The goal is to find, among 12 crystals of space group I4_1/amd, a crystal with a maximum zone-centre phonon frequency without LO shift of 106.2 cm⁻¹. A deviation of 20.0 cm⁻¹ is accepted. The maximum zone-centre phonon frequency without LO shift of each candidate is computed separately with PET-OMat-S in UPET. For each candidate, the mean nearest-neighbour distance is already available from earlier calculations. These values are collected in the following table.

| candidate | mean nearest-neighbour distance (Å) |
|---|---|
| LuAlN2 | 2.050 |
| CuRhO2 | 2.088 |
| SrAg2S2 | 2.511 |
| Tl2Ru | 2.697 |
| NaGdO2 | 2.342 |
| Ge | 2.656 |
| HfCuN2 | 2.135 |
| TiO2 | 1.950 |
| Co3Ni2Pt | 2.500 |
| ZrHfN2 | 2.253 |
| TaVC2 | 2.148 |
| In | 3.117 |

Among crystals of space group I4_1/amd, a larger mean nearest-neighbour distance mostly goes with a lower maximum zone-centre phonon frequency without LO shift. The search uses this rule to choose the next candidate.

1. We start with CuRhO2. The calculation gives 469.2 cm⁻¹.
2. Too high, so we move to a larger mean nearest-neighbour distance. The candidate is Tl2Ru, at 2.697 Å. The calculation yields 192.1 cm⁻¹.
3. This is too high. A crystal with a larger mean nearest-neighbour distance is next: In, with 3.117 Å. It gives 105.4 cm⁻¹.

The tolerance is met by this crystal. The search took three runs in total.